For Nb2W2Mo (C2/m), we look for the biaxial strain in the (001) plane that gives a volume per atom of 15.85 Å³ (within 0.02 Å³). Calculations with LDA in VASP 6.6.1 will tell us. The available settings are -3, -2, -1 and 0 %. No values in between can be computed here.

Run one, at 0 %, gives 15.98 Å³.

Physics tells us that stretching a crystal usually gives it more volume. The value is too high, so we step to -1 %. The result is 15.85 Å³.

That is within the tolerance, so the search ends.